Search over biaxial strain in its plane for a target ionisation energy of Hf3TiSe7S (single layer)

At which biaxial strain in its plane does the ionisation energy of Hf3TiSe7S (single layer) reach 5.945 eV, within 0.020 eV? This is determined by calculations with LDA in GPAW. The calculations used structures previously relaxed with PBEsol. Runs are possible only at the following settings: 0, +1, +2 and +4 %.

At 0 %, 5.586 eV is obtained.

Since the first run, at the outermost setting, came out too low, the search is confined to the settings on one side of it. The next run, at +1 %, gave 5.688 eV.

A straight line through the last two runs reaches the target at about +3.5 %. The nearest available setting, +4 %, gives 5.949 eV.

The value is within the tolerance, and the search was stopped here, after three runs.

The runs described above are tabulated below in order of execution.

```
strain (%),ionisation energy (eV)
0,5.586
1,5.688
4,5.949
```